Let's find, for SiC (P6_3mc), the biaxial strain in the (0001) plane at which the mean nearest-neighbour distance is 1.890 Å, allowing 0.001 Å either way. The calculations are done with Tersoff in LAMMPS. Before guessing, remember that the setting can only be -1.5, -0.75, 0, +0.75 and +1.5 %, because those are the runs we are able to do.

The first run, at 0 %, gives 1.888 Å. Here is the reasoning. The value is too low, and stretching a crystal usually moves its atoms apart. Following that, we pick +0.75 % and get 1.890 Å. So we are within the tolerance of the target and can stop here.